### Bulk modulus among crystals that contain barium

Calculations with PBEsol in VASP 6.6.1 are made, one candidate after another, to find which of 10 crystals that contain barium reaches a bulk modulus of 49.9 GPa within 6.0 GPa. Earlier calculations provide the formation energy for every candidate. These values are given in the following table.

```
candidate	structure	formation energy (eV/atom)
Ba2ZrPdO6	Fm-3m	-2.517
BaSrHf2O6	P4/mmm	-3.482
Ba2Mg4Bi3As	Cm	-0.705
BaZr2PbO6	Pmm2	-2.978
BaCuAs	P-6m2	-0.774
BaCd3F8	Pm-3m	-2.556
Ba4Sr2H3N3	C2/m	-0.645
BaIn2	P4/nmm	-0.474
BaSnTe2	R-3m	-0.959
BaTe2S	P-42_1m	-0.863
```

Earlier results for crystals that contain barium show that those with a higher formation energy mostly have a lower bulk modulus. This guides the choice of candidates.

The search begins with BaCuAs. Its bulk modulus is calculated to be 59.1 GPa. The value lies above the target. The search therefore turns to Ba4Sr2H3N3, whose formation energy of -0.645 eV/atom is higher, and obtains 36.7 GPa. Being too low, this result points to a crystal with a lower formation energy. The choice falls on Ba2Mg4Bi3As (-0.705 eV/atom), which yields 38.0 GPa. The search is concluded with a negative result. According to the results so far and the rule applied, the formation energy of the sought crystal ought to lie in the interval from -0.774 eV/atom to -0.705 eV/atom. Every untried candidate lies outside it. The closest value recorded is 59.1 GPa, for BaCuAs.